We look for a crystal among 12 crystals of three elements whose formation energy is -2.462 eV/atom, to within 0.100 eV/atom. Each candidate is calculated in turn, using LAK in VASP.

Earlier calculations give the mean nearest-neighbour distance for every candidate. The following table lists them.

```json
[
  {"candidate": "GeSn3O8", "structure": "P2", "mean nearest-neighbour distance (Å)": 1.9707},
  {"candidate": "NbVMo2", "structure": "F-43m", "mean nearest-neighbour distance (Å)": 2.7696},
  {"candidate": "Sc2TeO2", "structure": "I4/mmm", "mean nearest-neighbour distance (Å)": 2.3604},
  {"candidate": "Ta2VN3", "structure": "P-6", "mean nearest-neighbour distance (Å)": 2.0652},
  {"candidate": "Ga5AsP4", "structure": "I-4m2", "mean nearest-neighbour distance (Å)": 2.4044},
  {"candidate": "NbAlO4", "structure": "P-4m2", "mean nearest-neighbour distance (Å)": 1.9189},
  {"candidate": "InAu6Sn", "structure": "P4/mmm", "mean nearest-neighbour distance (Å)": 3.0518},
  {"candidate": "TaNbW2", "structure": "F-43m", "mean nearest-neighbour distance (Å)": 2.8258},
  {"candidate": "CoNiSi4", "structure": "P4/mmm", "mean nearest-neighbour distance (Å)": 2.3136},
  {"candidate": "ZrTiN2", "structure": "P-6m2", "mean nearest-neighbour distance (Å)": 2.2141},
  {"candidate": "Zn2SeS", "structure": "P-4m2", "mean nearest-neighbour distance (Å)": 2.4037},
  {"candidate": "KPt2Se3", "structure": "R-3m", "mean nearest-neighbour distance (Å)": 2.6387}
]
```

Within crystals of three elements, the mean nearest-neighbour distances and formation energies from earlier results mostly rise together. A larger mean nearest-neighbour distance thus points to a higher formation energy. This guides which candidate is tried next.

1. The calculation for ZrTiN2 comes first. It yields -1.691 eV/atom.
2. Too high, so we move to a smaller mean nearest-neighbour distance. The candidate is GeSn3O8, at 1.9707 Å. The calculation yields -1.956 eV/atom.
3. The target is lower than this result. A candidate with a smaller mean nearest-neighbour distance is therefore chosen. NbAlO4, at 1.9189 Å, gives -2.840 eV/atom.

The search does not find the wanted crystal. Its mean nearest-neighbour distance is expected between 1.9189 Å and 1.9707 Å, according to the results and the guiding rule. No untried candidate has a mean nearest-neighbour distance in that interval. The best result so far belongs to NbAlO4, with -2.840 eV/atom. This conclusion rests on three runs in total.